**Mg2CdO3 (Immm): biaxial strain in the (001) plane required for a given mean nearest-neighbour distance**

We look for the biaxial strain in the (001) plane at which Mg2CdO3 (Immm) has a mean nearest-neighbour distance of 2.147 Å, within 0.003 Å. The runs use PET-OMat-S+D3(BJ) in UPET 0.3.1. Runs can be carried out at -3, -1.5, 0, +1.5 and +3 % and at no other setting.

The first run, at +1.5 %, gives 2.133 Å. The value so far is too low. Since stretching a crystal usually moves its atoms apart, the next run uses +3 %. It gives 2.148 Å. This meets the target 2.147 Å within the tolerance. The search ends, having taken two runs. An exact value of 2.147 Å corresponds, by interpolation, to about +2.90 %.